The task is to find, among 12 crystals that contain oxygen, one with a band gap of 2.38 eV to within 0.10 eV. I run HSE06@PBE in GPAW 26.7.0 for one candidate after another. For the structures, I used the result of a relaxation with PBEsol done before these runs. Below, each candidate is listed with its mean atomic mass, which I already have.

| candidate | structure | mean atomic mass (u) |
|---|---|---|
| Ca2Ta2O7 | Fd-3m | 50 |
| ZrGe3O8 | Pmmm | 36 |
| NbAlO4 | P-42_1m | 31 |
| W3MoO12 | P4 | 52 |
| Li4H8I2BrClO4 | Pm | 23 |
| MgSn3O4 | P2_1/m | 56 |
| Y3SbO6 | R3 | 48 |
| MgO | P4_2/mnm | 20 |
| LiInO2 | R-3m | 38 |
| Ag2SiO3 | Cmcm | 49 |
| BaCaZr2O6 | Amm2 | 46 |
| BaSnP2O8 | P-3m1 | 37 |

In earlier results for crystals that contain oxygen, the band gap mostly went down when the mean atomic mass went up. This guides the search.

The search begins with MgO. Its band gap is 5.05 eV. Too high, so I move to a higher mean atomic mass and pick LiInO2 (38 u). The result is 3.88 eV. That is too high, so I take a crystal with a higher mean atomic mass next: Ca2Ta2O7, whose mean atomic mass is 50 u. It gives 4.32 eV. The result for Ca2Ta2O7 moved away from the target, against the rule of thumb, so the mean atomic mass is not all that counts. I continue the search. To bring the value down I chose MgSn3O4, whose mean atomic mass of 56 u is higher. Its result is 0.85 eV. From the last two results, a linear estimate puts the target at a mean atomic mass of about 53 u. Among the remaining crystals, W3MoO12 is closest with 52 u. It gives 2.35 eV. The result lies within the tolerance, so this crystal is the one sought.